This search looks for the biaxial strain in the (0001) plane at which the mean nearest-neighbour distance of RuMo7N8 (P-3m1) equals 2.1333 Å within 0.0004 Å. Each run is a PET-OMAD-S calculation in UPET. The workflow only runs at a fixed set of settings, so I can choose among -1.5, -1, -0.5 and 0 % and no other values.

Starting at 0 %, I get 2.1393 Å. So far the result has been too high. Stretching a crystal usually moves its atoms apart, which is why I chose -1 % for the next run. The result was 2.1334 Å. The value is within the tolerance, which completes the search in two runs.